## Locating a crystal with a specified net spin moment per atom among crystals that contain iron

The aim is to find, among 9 crystals that contain iron, one with a net spin moment per atom of 0.556 μB within 0.040 μB. Candidates are calculated one by one using LDA in VASP. The geometries used here were obtained from an earlier relaxation with PBE. Values of density of states near the Fermi level from earlier calculations are available for all candidates:

| candidate | DOS within 0.2 eV of the Fermi level (states/eV per atom) |
|---|---|
| Mn2GaFeC (P4/mmm) | 0.846 |
| FeNiB (Fmmm) | 0.974 |
| MnFeCoPd (P4mm) | 1.310 |
| FeB (Pnma) | 0.832 |
| Fe2Co2N (P4/mmm) | 1.084 |
| FeBC (P6_3mc) | 0.598 |
| MnFeGe2 (P2_1) | 0.877 |
| La2ScFeO6 (P4/mmm) | 0.425 |
| FeNi3 (Cu3Au type) | 0.850 |

The search draws on a trend seen in earlier results for crystals that contain iron, where a higher density of states near the Fermi level mostly comes with a larger net spin moment per atom.

1. We begin with Mn2GaFeC, which gives 0.641 μB.
2. The result lies above the target. We therefore move to a lower density of states near the Fermi level and try FeB (0.832 states/eV per atom), which gives 0.549 μB.

This is the crystal the search was looking for, so it ends here.